The aim is to find the strain along [110] under uniaxial stress giving ZnCu2GeSe4 (I-42m) a volume per atom of 22.05 Å³, accurate to 0.01 Å³. Each run is a HISS+SOC calculation in the unnamed plane-wave code. Only the settings 0, +1, +2 and +3 % are available for runs.

We start at +1 %, which gives 21.87 Å³. The value so far is too low. Since stretching a crystal usually gives it more volume, the next run moves to +3 %, which gives 22.05 Å³. The result lies within the tolerance, which ends the search after two runs.